## The biaxial strain in the (001) plane that gives Sc5GaN6 (P4/mmm) a chosen volume per atom

This entry records a search for the biaxial strain in the (001) plane at which Sc5GaN6 (P4/mmm) attains a volume per atom of 11.3 Å³ to within 0.1 Å³, using PBEsol in VASP. For this question the available runs cover -2, -1, 0, +1 and +2 % only.

At 0 %, the starting point, the calculation yields 11.0 Å³. Given that stretching a crystal usually gives it more volume, a result that is too low calls for a move toward +1 %. The run there gives 11.1 Å³. Taking a straight line through the previous two runs, the target falls at about +3.0 %, and the closest setting that can be used, +2 %, produces 11.3 Å³. With this the result falls inside the tolerance, so no further runs are needed.

All runs from the steps above are collected in the table below, kept in the order in which they were done.

| strain (%) | volume per atom (Å³) |
|---|---|
| 0 | 11.0 |
| 1 | 11.1 |
| 2 | 11.3 |